For HfMn3Fe3SiGe5 (P2), I searched for the biaxial strain in the (100) plane that gives a maximum atomic spin moment of 2.60 μB within 0.01 μB, using r2SCAN in the unnamed code. The structures had been relaxed with PBEsol beforehand. The setting can only take the values -1.6, -0.8, 0, +0.8 and +1.6 %.

Starting at 0 % gives 2.68 μB. That is too high, and one run does not show which direction helps, so I ran +0.8 % as well: 2.76 μB.

From a linear estimate the target lies at about -0.80 %, so next is -0.8 %, the closest available. It gives 2.60 μB. The target was 2.60 μB, and this result is within the tolerance, which ends the search.